Log: in-plane stress of Ba2Mn2BiSb3 (Immm) as a function of biaxial strain in the (001) plane

I want to find the biaxial strain in the (001) plane at which the in-plane stress of Ba2Mn2BiSb3 (Immm) reaches 0.899 GPa, within 0.100 GPa, using PET-OMat-S calculations in UPET. The settings open to me are -3, -1.5, +1.5 and +3 %, and nothing else.

At -1.5 % the result is -0.705 GPa. So far the result is too low. I know that more stretching needs more tensile stress, so the next setting to try was +3 %. It gave 1.550 GPa. A straight line through the last two runs reaches the target at about +1.7 %. The nearest setting available is +1.5 %, which gives 0.874 GPa. Close enough to 0.899 GPa. Search done.